Task: find the share of Au replaced by Ni that brings the density of AuSn (NiAs type) to 8.80 g/cm³. The result may deviate by 0.10 g/cm³. We compute with r2SCAN+rVV10 in the unnamed code. The available settings are 0, 16.7, 50, 83.3 and 100 %. No others can be used.

The first run is at 50 %. It gives 10.63 g/cm³. The value lies above the target. The direction is not yet known. So we try 0 %, which gives 11.59 g/cm³. This moved away from the target. We turn around and try 100 %. The value is 8.77 g/cm³. This matches the target of 8.80 g/cm³ within the tolerance. The search ends after three runs. Interpolated between runs, the exact target of 8.80 g/cm³ lies near 99.2 %.

Below is the complete list of runs, in the order in which they were done.

```
share replaced (%)  density (g/cm³)
50                            10.63
0                             11.59
100                            8.77
```